**Searching among crystals that contain silver for a given minimum direct gap**

Here we search 9 crystals that contain silver for a minimum direct gap of 2.847 eV, allowing 0.100 eV either way. Every calculation is an MS-PBEl run in VASP 6.6.1, made for one candidate before moving on.

We begin with the volume per atom of each candidate, known from previous calculations and set out below.

| candidate | structure | volume per atom (Å³) |
|---|---|---|
| AlAgO2 | P6_3/mmc | 11.2 |
| AlGa2Ag3O6 | C2/m | 11.9 |
| AgInTe2 | I-42d | 34.0 |
| YAgO2 | P6_3/mmc | 16.8 |
| AgGeBO4 | I-4 | 12.2 |
| Sr2AgAuO4 | C2/m | 16.2 |
| AgSiBO4 | I-4 | 11.5 |
| AgSnBO4 | I-4 | 13.8 |
| GaAgSe2 | I-42d | 25.3 |

In earlier results for crystals that contain silver, those with a larger volume per atom have mostly had a smaller minimum direct gap, so we choose candidates with this in mind.

1. Starting with AgSnBO4, the calculation gives 1.207 eV.
2. That is too low, so we turn to a crystal with a smaller volume per atom: AlAgO2, whose volume per atom is 11.2 Å³. It gives 2.821 eV.

So this is the crystal we were seeking, and no further candidates need be examined.